For LaNi5 (P6/mmm), we look for the share of Ni replaced by Co at which the formation energy equals -0.0853 eV/atom within a tolerance of 0.0100 eV/atom. The answer is found by running PBEsol calculations in VASP at several settings. Runs can be carried out at 0, 20, 60, 80 and 100 % and at no other settings.

Starting at 100 %, the value obtained is 0.0096 eV/atom. The search began at one end of the settings, where the result turned out too high. Only one direction was left open after that, and the following run, at 80 %, gave -0.0475 eV/atom. According to a linear estimate based on the last two runs, the target is reached at about 67 %. The nearest available setting is 60 %, where the result is -0.0805 eV/atom. That result lies close enough to the target of -0.0853 eV/atom, and no further runs were needed.